## A search over share of Cl replaced by F for a target volume per atom of SbI3Cl8 (P-1)

This section searches for the share of Cl replaced by F that brings the volume per atom of SbI3Cl8 (P-1) to 31.515 Å³, within 0.060 Å³. All runs use PBE+D3(BJ) in GPAW 26.7.0. Our runs are limited to the settings 0, 12.5, 62.5, 75 and 100 %.

We begin with a run at 100 %, which gives 22.383 Å³. I start at one end of the range, and the result falls short. This leaves settings on one side only. With 62.5 %, the value becomes 27.000 Å³. The last two runs suggest, by a straight line, that the target lies at about 26 %. We therefore run at 12.5 %, the closest available choice, and get 31.329 Å³. The direction is right but the step is too small. At 0 %, further along, the result is 31.650 Å³. The target of 31.515 Å³ lies between the results for 0 % and 12.5 %, two neighbouring settings, but neither result falls within the tolerance. The closest is 0 %, with 31.650 Å³. A straight line between the two results reaches the target at about 5 %.

Here are all the runs described above, listed from first to last:

| share replaced (%) | volume per atom (Å³) |
|---|---|
| 100 | 22.383 |
| 62.5 | 27.000 |
| 12.5 | 31.329 |
| 0 | 31.650 |